We look for an isotopically pure lattice thermal conductivity at 300 K of 5 W/(m K), to within 1 W/(m K), among 10 crystals that contain zinc, calculating the candidates one by one with r2SCAN in the unnamed code.

Each candidate comes with a known mean atomic mass, as listed below.

| candidate | structure | mean atomic mass (u) |
|---|---|---|
| ZnCd3Se4 | P3m1 | 89.81 |
| Mg2ZnCdSe4 | P3m1 | 67.79 |
| Zn2CdHgTe4 | R3m | 119.27 |
| Zn5Se4S | R3m | 67.48 |
| Mg2ZnCdS4 | P3m1 | 44.33 |
| Zn3CdSe2S2 | P3m1 | 66.33 |
| Zn6SeS5 | P3m1 | 52.63 |
| Mg2ZnCdO4 | P3m1 | 36.30 |
| Zn2Cd2Te3Se | P3m1 | 102.17 |
| Zn2SiGeP4 | I-4 | 44.42 |

Among crystals that contain zinc, a higher mean atomic mass has mostly gone together with a lower isotopically pure lattice thermal conductivity at 300 K in earlier results. This helps us decide which candidate to try.

1. We start with Zn5Se4S, which gives 15 W/(m K).
2. Too high, so we move to a higher mean atomic mass and try ZnCd3Se4 (89.81 u). Its result is 5 W/(m K).

This is the crystal we were looking for, and the search ends here.